This search concerns 9 crystals that contain calcium, of which one with a band gap within 0.100 eV of 3.423 eV is to be found. Each candidate is evaluated separately in GPAW 26.7.0 with LDA. All structures were relaxed beforehand with HSE06, and these geometries were kept for the present calculations.

The candidates and their previously known mean atomic masses are as follows.

| candidate | mean atomic mass (u) |
|---|---|
| Ca2HfO4 (I4/mmm) | 46.09 |
| Ca2ScTaO6 (Fm-3m) | 40.21 |
| CaNbNO2 (P4mm) | 35.80 |
| CaAl2O4 (P2_1/m) | 22.58 |
| Ca2PbO4 (I4/mmm) | 50.19 |
| CaHfN2 (R-3m) | 61.65 |
| CaInAgSe3 (Cm) | 83.28 |
| Ca4Bi2O (I4/mmm) | 84.90 |
| Ba2Ca2BiSbS (I4mm) | 102.52 |

Earlier results for crystals that contain calcium show that those with a higher mean atomic mass mostly have a smaller band gap. This is used to guide the choice of candidates. Starting with CaAl2O4, a value of 4.950 eV was obtained. As the last result is too high, Ca2HfO4, with a higher mean atomic mass (46.09 u), was calculated next and gave 3.425 eV. This crystal reproduces 3.423 eV within the tolerance and is therefore the one that was looked for.